Our task concerns SiGeSn2O8 (Cmmm). We look for the biaxial strain in the (001) plane at which its mean nearest-neighbour distance is 1.918 Å, within 0.002 Å. The calculations use rigid-ion Morse and run in LAMMPS 22 Jul 2025. Keep in mind that only a few settings are available. They are 0, +1.5, +3 and +4.5 %.

At 0 %, the first calculation yields 1.872 Å. The current value is too low. Here the physics helps, since stretching a crystal usually moves its atoms apart. The next setting is therefore +1.5 %. It gives 1.886 Å.

The last two runs define a straight line. That line hits the target near +4.9 %. We run at +4.5 %, the nearest setting, and obtain 1.918 Å. This is within the tolerance. So the search stops here.